**Tuning the in-plane stress of CsPbCl3 (cubic perovskite) by changing the biaxial strain in the (001) plane**

The task: find the biaxial strain in the (001) plane at which CsPbCl3 (cubic perovskite) has an in-plane stress of 0.84 GPa, give or take 0.09 GPa. Calculations with PBE, run in Quantum ESPRESSO, will answer it. In this tutorial, the only settings we can run are -1.6, -0.8, +0.8 and +1.6 %.

To begin, a run at +0.8 % yields 0.42 GPa.

So far the value is too low. Since more stretching needs more tensile stress, the next setting should lie on the side this points to, so we try +1.6 %. It gives 0.80 GPa. Here the result matches the target of 0.84 GPa within the tolerance, and the search ends.